**Matching a target Young's modulus within crystals that contain cobalt**

We search 11 crystals that contain cobalt for a Young's modulus of 215.72 GPa, within 8.00 GPa, with one MACE-MPA-0 calculation in MACE 0.3.16 per candidate. The table lists the volume per atom of each candidate from previous calculations.

| candidate | structure | volume per atom (Å³) |
|---|---|---|
| CoNi3Pd2 | C2 | 12.6 |
| MgCo2O4 | spinel | 10.0 |
| Cs4MnCoS4 | I222 | 33.2 |
| FeCoB | Ima2 | 8.8 |
| CoAgAu2Sn4 | P2/m | 21.9 |
| Nb3Co2Cu | P4/mmm | 14.6 |
| TiCoPtRu | Pmmm | 13.8 |
| Fe3CoNiPd | Amm2 | 12.3 |
| TiCo2PtSi4 | Pm | 13.5 |
| Zr4CoIr3Sb4 | P-43m | 20.6 |
| MnCo7 | Pmm2 | 10.9 |

Previous results for crystals that contain cobalt link a larger volume per atom mostly to a lower Young's modulus, and the choice is based on this.

CoAgAu2Sn4 comes first and gives 64.08 GPa. Too low. The next candidate has a smaller volume per atom: MnCo7, at 10.9 Å³, gives 213.12 GPa. The search therefore ends here, with this crystal as the one sought.